We are given 12 crystals of four elements. We look for one whose band gap equals 5.10 eV to within 0.20 eV. Each candidate is calculated separately with HSE06@PBE in GPAW. The geometries used here come from an earlier relaxation with PBEsol. For all candidates, the mean atomic mass is known in advance. The values are as follows.

\begin{tabular}{lr}
\hline
candidate & mean atomic mass (u) \\
\hline
NaInGeF6 (F-43m) & 36.05 \\
AlGa3SbP3 (Pmm2) & 56.35 \\
MgZnSi2S6 (P1) & 33.82 \\
SiGeSn2O8 (Immm) & 38.84 \\
ZrGeSn2O8 (I-4) & 44.11 \\
Cs2Pb2Br3F3 (Pmm2) & 97.69 \\
Mg4TeSeS2 (P2/m) & 45.99 \\
TaNbGeO6 (P4\_2nm) & 49.16 \\
Zn2Al3InO8 (R-3m) & 32.47 \\
MgZn2Be2O5 (Cm) & 25.31 \\
Li2BeSiO4 (Pc) & 14.37 \\
SrSnB2O6 (R-3) & 32.39 \\
\hline
\end{tabular}

Among crystals of four elements, a higher mean atomic mass mostly goes with a smaller band gap. This is known from earlier results. It helps us choose the next candidate.

First we take ZrGeSn2O8. Its band gap is 3.90 eV. This is too low. So we choose a crystal with a lower mean atomic mass: SrSnB2O6, with 32.39 u. It gives 5.70 eV. We draw a straight line through the last two results. It reaches the target near a mean atomic mass of 36.30 u. The closest candidate left is NaInGeF6 (36.05 u), which gives 5.13 eV. That is close enough to 5.10 eV. This crystal is our answer.